Among 9 films that contain oxygen, we want one with a minimum direct gap of 5.392 eV, accepting a deviation of up to 0.100 eV. The candidates are run one by one with HSE06 in VASP. We start from the mean nearest-neighbour distance of each candidate, which earlier calculations provide:

| candidate | crystal structure | film | mean nearest-neighbour distance (Å) |
|---|---|---|---|
| Ta2O5(001) | C2/c | 8.0 Å | 1.84 |
| SrGeTeO6(11-20) | P312 | 7.6 Å | 1.90 |
| CaAl2O4(010) | P2_1/m | 3.8 Å | 1.92 |
| SnO2(101) | rutile | 10.7 Å | 2.02 |
| Ta2ZnO6(100) | P4_2/mnm | 7.1 Å | 1.89 |
| In2O3(0001) | R-3c | 9.7 Å | 2.07 |
| KTlO(010) | C2/m | 5.4 Å | 2.33 |
| TaNO(110) | P2_1/c | 10.5 Å | 1.98 |
| ZrGeO4(101) | I4_1/a | 13.3 Å | 1.82 |

We let earlier results guide the search. For films that contain oxygen, those with a larger mean nearest-neighbour distance have mostly shown a smaller minimum direct gap. The first candidate is CaAl2O4(010), and its minimum direct gap comes out as 5.237 eV. Since the value is too low, we picked SrGeTeO6(11-20), which has a smaller mean nearest-neighbour distance of 1.90 Å. The result is 3.483 eV. For SrGeTeO6(11-20) the value went the wrong way, which shows that the mean nearest-neighbour distance alone does not decide the outcome. Since the value is too low, we picked Ta2O5(001), which has a smaller mean nearest-neighbour distance of 1.84 Å. The result is 4.565 eV. That is too low, so the next candidate should have a smaller mean nearest-neighbour distance. We chose ZrGeO4(101), whose mean nearest-neighbour distance is 1.82 Å, and it gives 5.326 eV. ZrGeO4(101) gives 5.326 eV, which meets the target, so the search is complete after four runs.